**Identifying a crystal with a given bulk modulus among crystals that contain molybdenum**

Among 14 crystals that contain molybdenum, the crystal with a bulk modulus of 238.7 GPa, within 7.0 GPa, was searched for by calculating candidates individually with PET-OMat-S in UPET 0.3.1. The volume per atom of each candidate, as obtained in earlier calculations, appears in the table below.

| candidate | volume per atom (Å³) |
|---|---|
| Mo3AsP2 (P-62c) | 15.11 |
| WMoSO9 (P2/m) | 13.50 |
| Mo2SiN (P4/mmm) | 13.06 |
| WMoO6 (Cmmm) | 15.41 |
| VMo2N3 (P-6) | 10.31 |
| Re2MoO9 (Cmmm) | 15.06 |
| FeNi2Mo2 (C2/m) | 12.76 |
| Cr3Mo3Ge2 (R32) | 13.67 |
| Y2MoGeS8 (I-4m2) | 25.29 |
| Mo3N2 (R3m) | 11.29 |
| Mo10Si3Ge3 (Fmm2) | 14.86 |
| ZrHf2MoN4 (P3m1) | 11.77 |
| TaW6Mo (R-3m) | 16.33 |
| Ti3Al8Mo (Imm2) | 15.73 |

For crystals that contain molybdenum, previous calculations indicate that those with a larger volume per atom mostly have a lower bulk modulus, and the next candidate was chosen on this basis. For the first candidate, Y2MoGeS8, the calculation gave 49.2 GPa. To raise the value, a candidate with a smaller volume per atom was selected. WMoO6, with 15.41 Å³, gave 161.1 GPa. Since the value was too low, ZrHf2MoN4 was calculated next, its volume per atom of 11.77 Å³ being smaller. The result was 240.6 GPa. This crystal thus satisfies the target of 238.7 GPa and concludes the search.